The aim is to find the pressure at which TiH (P4_2/mmc) has a Fermi velocity of 2.725 ×10⁵ m/s (within 0.009 ×10⁵ m/s), using PBEsol calculations carried out with Elk 10.4.9. Before these calculations, the structures had been relaxed with LDA. Runs are restricted to 0, 2.5, 5, 7.5 and 10 GPa.

A value of 2.550 ×10⁵ m/s is obtained in the first run, at 0 GPa. At the outermost setting the value already fell short of the target, which leaves settings on one side only. Of these, 2.5 GPa is run next, with a result of 2.598 ×10⁵ m/s. A linear estimate from the last two points puts the target near 9.1 GPa, so the next run is at 10 GPa, the closest available setting. It yields 2.726 ×10⁵ m/s. This lies within the tolerance, so the search ends here.